Here we search for the biaxial strain in the (001) plane that brings the volume per atom of Al2GaInS5O (P1) to 19.53 Å³, to within 0.08 Å³. Each trial is a calculation with PBEsol in the unnamed code. Only -3, -1.5, 0, +1.5 and +3 % are available as settings for the runs, and any answer must be chosen from among them.

Our first calculation, at 0 %, yields 18.75 Å³.
Because the current value is too low, we need to push it the other way. Here a basic physical fact helps: stretching a crystal usually gives it more volume. Following it, we choose +3 % and obtain 19.57 Å³.
That result is close enough to the target, 19.53 Å³, and the search ends after two runs.
For a more precise answer, interpolation between the runs puts exactly 19.53 Å³ at about +2.85 %.